# Search for a target elastic constant C33 in a set of crystals of space group I4/mmm

The aim is to find, among 13 crystals of space group I4/mmm, a crystal whose elastic constant C33 is 53 GPa to within 10 GPa. Candidates are calculated one after another using r2SCAN in the unnamed code.

For each candidate, the mean nearest-neighbour distance has already been calculated. These values are as follows.

| candidate | mean nearest-neighbour distance (Å) |
|---|---|
| TaNi3 | 2.54 |
| LiNi8 | 2.43 |
| Cd3Br4F2 | 2.42 |
| Na4LiBr5 | 2.87 |
| ZrPt8 | 2.80 |
| Ti3Ru2 | 2.64 |
| Sc2InN3 | 2.23 |
| Mg | 3.09 |
| ThPd2Ge2 | 2.65 |
| La2Sb | 3.33 |
| Ba2Fe2Se2OF2 | 2.47 |
| Zr3HfN4 | 2.27 |
| TaAs2 | 2.76 |

In earlier results for crystals of space group I4/mmm, the mean nearest-neighbour distance and the elastic constant C33 mostly move in opposite directions, so that a larger mean nearest-neighbour distance tends to accompany a lower elastic constant C33. This informs the choice of candidate.

1. The search starts with ZrPt8, and the result is 335 GPa.
2. Being too high, the last result points to a larger mean nearest-neighbour distance. Mg, with 3.09 Å, is calculated next and gives 53 GPa.

This is the crystal that was sought, and the search ends here.